## Finding the thickness of a film with (110) faces at which TiN (rock salt) reaches a given density of states near the Fermi level

At which thickness of a film with (110) faces would the density of states near the Fermi level of TiN (rock salt) come to 0.56 states/eV per atom, within 0.01 states/eV per atom? This was determined by PBE calculations in Quantum ESPRESSO. The set of settings at which runs could be made was restricted to 4.5, 7.5, 10.5 and 13.5 Å.

At 10.5 Å, the first run gave 0.48 states/eV per atom.

As the value fell short of the target and one run could not show the direction, a second run was made at 7.5 Å. It returned 0.52 states/eV per atom.

The previous step moved in the right direction without reaching the target, so the search continued at 4.5 Å, which gave 0.56 states/eV per atom.

This met the tolerance, and no further runs were needed. In total, three runs were made.